We ask at which biaxial strain in the (0001) plane the volume per atom of Si5Ge3Sn2 (R3m) reaches 25.116 Å³, within 0.050 Å³, and answer with GFN1-xTB calculations in tblite 0.8.0. Runs are available at -1.5, -0.75, 0, +0.75 and +1.5 % and at no other setting.

A first calculation at 0 % gives 24.600 Å³.

The value so far is too low. Since stretching a crystal usually gives it more volume, the search moves to +1.5 %, which gives 25.108 Å³.

The result lies within the tolerance, which ends the search after two runs.